Target electron affinity within films that contain tin: candidate search

Sought is the crystal among 10 films that contain tin with an electron affinity of 5.26 eV, within 0.05 eV. The electron affinity is calculated one candidate at a time with PBE in Quantum ESPRESSO 7.5. Values of mean nearest-neighbour distance already calculated for the candidates are collected in the following table.

```
candidate       crystal structure    film  mean nearest-neighbour distance (Å)
SnPb2S3(110)               I4/mmm   8.9 Å                                2.866
SrSnN2(100)                P4/nmm   4.0 Å                                2.152
ZnSnO3(0001)                  R-3  19.1 Å                                2.025
SnTe(001)               rock salt  16.0 Å                                3.067
Sn4PbTe5(110)              I4/mmm   6.4 Å                                2.970
GeSnSe2(110)               Cmc2_1  12.5 Å                                2.638
CsKSnCl6(110)               F-43m  14.9 Å                                2.701
SnS(010)                     Pnma   8.1 Å                                2.570
SnGeSiC(11-20)                R3m   7.5 Å                                2.061
CaSnO3(001)                  Pnma  11.2 Å                                2.123
```

Among films that contain tin, a larger mean nearest-neighbour distance has mostly been found together with a smaller electron affinity in earlier calculations, and the search is guided accordingly.

The search starts with SrSnN2(100), for which 3.04 eV is obtained.

Too low. A smaller mean nearest-neighbour distance is chosen next, that of ZnSnO3(0001) (2.025 Å), which yields 5.26 eV.

This matches 5.26 eV within the tolerance, so the search is concluded with this crystal.